# Locating the biaxial strain in the (0001) plane at which Ge11Pb5 (P3m1) attains a given volume per atom

At what biaxial strain in the (0001) plane does the volume per atom of Ge11Pb5 (P3m1) reach 30.308 Å³, within 0.070 Å³? We answer this with PET-OMat-S calculations in UPET. Runs are limited to 0, +1, +2 and +3 %, and no intermediate settings are available.

The first run, at 0 %, gives 29.852 Å³.

Physically, stretching a crystal usually gives it more volume. As the value so far is too low, the next run was made with +1 %, which yields 30.294 Å³.

This lies within the tolerance, and the search is complete after two runs in total.